Calculations with PBEsol in the unnamed code are used, one candidate at a time, to find which of 12 crystals that contain vanadium has a formation energy of −1.15 eV/atom to within 0.05 eV/atom. Earlier calculations give the mean nearest-neighbour distance of each candidate, as listed below.

| candidate | structure | mean nearest-neighbour distance (Å) |
|---|---|---|
| HfNbV2N4 | P4/mmm | 2.1124 |
| ZrV3C4 | Pm-3m | 2.1388 |
| TiVGe | P-62m | 2.5341 |
| VPF | Cmmm | 2.1150 |
| V3Al | Pm-3n | 2.4463 |
| V3Sb | Pm-3n | 2.5072 |
| VW2Si4Ge2 | Cm | 2.5674 |
| V8N | P4_2/mnm | 2.1813 |
| HfVS4 | P2_1/m | 2.4347 |
| TaVW2 | P4/mmm | 2.7158 |
| MgVSe2 | C2/m | 2.6311 |
| ZrHf2VN4 | Cmmm | 2.1913 |

For crystals that contain vanadium, earlier results indicate that a larger mean nearest-neighbour distance usually comes with a higher formation energy. The search uses this as a guide.

A first calculation for ZrHf2VN4 yields −1.67 eV/atom. Since the value is too low, a crystal with a larger mean nearest-neighbour distance is chosen next. This is HfVS4, with 2.4347 Å, and it gives −1.14 eV/atom. The tolerance is satisfied, which identifies this crystal as the one the search was looking for.